Search over biaxial strain in the (001) plane for a specified minimum direct gap of SiGeO4 (Cmmm)

For SiGeO4 (Cmmm), the biaxial strain in the (001) plane is sought at which the minimum direct gap equals 5.269 eV to within 0.020 eV. The minimum direct gap is calculated with G0W0@PBEsol using VASP 6.6.1. Structural relaxation was carried out separately, with PBEsol, before the present calculations. No settings other than 0, +1, +2 and +3 % could be computed in this series.

Starting at +3 %, the calculation yielded 5.131 eV. Because the first run was made at the extreme setting and its result was too low, the search can proceed in one direction only. The run at +1 % followed and gave 5.403 eV. A straight line through the last two runs reaches the target at about +2.0 %. The nearest available setting, +2 %, gave 5.263 eV. The target is thus met within the tolerance, and the search concludes.